# Searching crystals of four elements for a wanted band gap

The aim is to find, among 11 crystals of four elements, one with a band gap of 0.43 eV, within 0.08 eV. We calculate the band gap for one candidate at a time with vdW-DF2 in SIESTA. The structures used here come from an earlier relaxation with PBE.

The table below gives the known mean atomic mass of each candidate.

| candidate | structure | mean atomic mass (u) |
|---|---|---|
| HfZnIn2O6 | P-6m2 | 57 |
| Ba2ZnB6O12 | R-3 | 28 |
| HfIn2CdO6 | P-6m2 | 62 |
| GaIn2BiO6 | R3 | 60 |
| Mn2Rh2Pb3Sb | Pm | 132 |
| Mn2Rh2SbAs3 | Pm | 83 |
| Al2GaBP4 | Pm | 32 |
| LiNiIO6 | P312 | 32 |
| LaSc2BiO6 | P-3m1 | 53 |
| YAl2InN4 | Cm | 39 |
| Al2GaBAs4 | Pm | 54 |

Among crystals of four elements, a higher mean atomic mass has mostly gone with a smaller band gap in earlier results, and the search uses that as a guide. Starting with HfZnIn2O6, we get 0.00 eV. That is too low, so next comes a crystal with a lower mean atomic mass: LaSc2BiO6, at 53 u. It gives 1.55 eV. Too high. We move to a higher mean atomic mass and try Al2GaBAs4 (54 u), which gives 0.61 eV. After three runs, the search ends without a match. Going by the results so far and the rule behind the search, the crystal we want should have a mean atomic mass between 54 u and 57 u, but none of the untried candidates falls in that range. The nearest result was Al2GaBAs4's, at 0.61 eV.